The search covers 10 crystals that contain niobium for a density of states near the Fermi level of 0.51 states/eV per atom, within 0.03 states/eV per atom. Each candidate is run separately with PBE in Elk. Structures come from an earlier relaxation with PBEsol.

Already known for all candidates is the mean atomic mass:

| candidate | structure | mean atomic mass (u) |
|---|---|---|
| TiNbC2 | P-3m1 | 41.20 |
| NbMo2CN2 | P-6m2 | 54.14 |
| TaNb2 | I4/mmm | 122.25 |
| NbB2 | P6/mmm | 38.18 |
| NbCr2MoN4 | Pmm2 | 43.61 |
| Nb4N3 | I4/mmm | 59.09 |
| TaNbSi | P3m1 | 100.65 |
| NbW | CsCl type | 138.37 |
| NbW | R-3m | 138.37 |
| Nb2CN | P4/mmm | 52.96 |

The choice is guided by earlier results for crystals that contain niobium: a higher mean atomic mass has mostly come with a higher density of states near the Fermi level. First candidate: NbMo2CN2, with a density of states near the Fermi level of 0.29 states/eV per atom. Since the result falls short of the target, the next candidate is chosen with a higher mean atomic mass. This is Nb4N3, with a mean atomic mass of 59.09 u, and its calculation yields 0.40 states/eV per atom. To go up, the next choice is TaNbSi, whose mean atomic mass of 100.65 u is higher. It gives 0.48 states/eV per atom. The result meets the target of 0.51 states/eV per atom, which ends the search with this crystal.